Locating a wanted maximum zone-centre phonon frequency without LO shift among crystals that contain strontium

Calculations with AM05 in SIESTA 5.4.2 are used to search 11 crystals that contain strontium for one whose maximum zone-centre phonon frequency without LO shift comes to 144 cm⁻¹, allowing a deviation of 20 cm⁻¹, with one candidate calculated at a time. As a starting point, the table below collects the volume per atom of each candidate, as obtained in earlier calculations.

```
candidate,volume per atom (Å³)
SrTiO3 (cubic perovskite),11.9
SrGeN2 (P4/nmm),14.2
SrZrAg2Sn2 (R3m),25.3
SrHfN2 (R-3m),14.1
SrBr2 (rutile),39.5
SrLa (R-3m),42.1
BaSrH4 (P4/mmm),18.7
SrCu2S2 (I4/mmm),17.4
SrHfO3 (cubic perovskite),13.9
SrLa (WC type),42.0
BaSr2Nb3O9 (P-3m1),13.2
```

The choice of candidates is guided by earlier results for crystals that contain strontium, in which the maximum zone-centre phonon frequency without LO shift is mostly lower where the volume per atom is larger.

The search opens with SrTiO3, for which the maximum zone-centre phonon frequency without LO shift comes to 529 cm⁻¹.

With the value too high, the next choice is SrZrAg2Sn2, which has a larger volume per atom of 25.3 Å³ and gives 189 cm⁻¹.

Since this is too high, a crystal with a larger volume per atom is taken next: SrBr2, with a volume per atom of 39.5 Å³, which gives 139 cm⁻¹.

This is accordingly the crystal that the search set out to find.